For TaNbW2 (Pmmm), we vary the biaxial strain in the (001) plane until the volume per atom matches 16.279 Å³ to within 0.030 Å³, calculated with SG4 in VASP. Runs can be carried out only at -1.5, 0, +1.5 and +3 %, with no intermediate settings.

A first calculation at 0 % returns 16.519 Å³. The value obtained so far is too high. It is known that stretching a crystal usually gives it more volume, so the search moves to -1.5 % and obtains 16.291 Å³. This value falls inside the tolerance, which concludes the search.